Which of the crystals that contain sulfur meets the band gap requirement

We calculate the band gap of 10 crystals that contain sulfur one by one with MVS in VASP until one lands within 0.10 eV of 2.05 eV. The crystal structures come from an earlier relaxation with r2SCAN. Each candidate's mean atomic mass is already known and appears below.

```
candidate   structure  mean atomic mass (u)
AlGaAg2S4       I-42m                    55
Be2InCuS4       I-42m                    41
Ti7NbS8         P-6m2                    43
Be2AlCuS4       I-42m                    30
Al2Cu2TeS3         C2                    51
NbS         NiAs type                    62
Pt2SeS         P4/mmm                   125
AlGaCu2S4       I-42m                    44
Be2GaCuS4       I-42m                    35
GaCu2BS4        I-42m                    42
```

Among crystals that contain sulfur, those with a higher mean atomic mass mostly have a smaller band gap, according to earlier results. We use this to choose the next candidate.

The first candidate is NbS, with a band gap of 0.00 eV.

Too low. The next choice is Be2AlCuS4, with a lower mean atomic mass of 30 u, and it returns 2.80 eV.

The straight line through the two latest results hits the target near a mean atomic mass of 39 u. Be2InCuS4, at 41 u, is the nearest remaining choice and returns 2.57 eV.

A straight line through the last two results puts the target at a mean atomic mass of about 66 u. The closest remaining candidate is AlGaAg2S4, at 55 u, and it gives 2.07 eV.

The result lies within the tolerance, so this is the crystal we look for, found after four runs.